# Locating the wanted volume per atom among crystals that contain hafnium

The search covers 9 crystals that contain hafnium and looks for a volume per atom of 13.112 Å³ within 0.300 Å³. Each candidate is calculated in turn with SevenNet-0+D3(BJ) in SevenNet. The mean atomic mass is available for all candidates beforehand:

| candidate | mean atomic mass (u) |
|---|---|
| Hf4SN4O (Cm) | 81.80 |
| SrHfTiPbO6 (Pmmm) | 61.72 |
| Hf3TiS8 (P2/m) | 69.98 |
| HfTiPb2O6 (Amm2) | 73.68 |
| ZrHfO4 (Cmmm) | 55.62 |
| Sr2HfSnO6 (I4/m) | 56.84 |
| ZrHfS4 (P-3m1) | 66.33 |
| HfZn2O4 (spinel) | 53.32 |
| BaHf2O5 (C2/m) | 71.79 |

Among crystals that contain hafnium, earlier results show that a higher mean atomic mass mostly goes with a larger volume per atom. This guides the choice of candidates.

1. First, ZrHfS4 is calculated. Its volume per atom is 21.610 Å³.
2. Too high. A candidate with a lower mean atomic mass is next, HfZn2O4 (53.32 u), which gives 11.800 Å³.
3. The last two results give a linear estimate of about 55.06 u for the mean atomic mass, so ZrHfO4, at 55.62 u, is next. It gives 12.841 Å³.

This is the crystal being looked for. The search ends after three runs.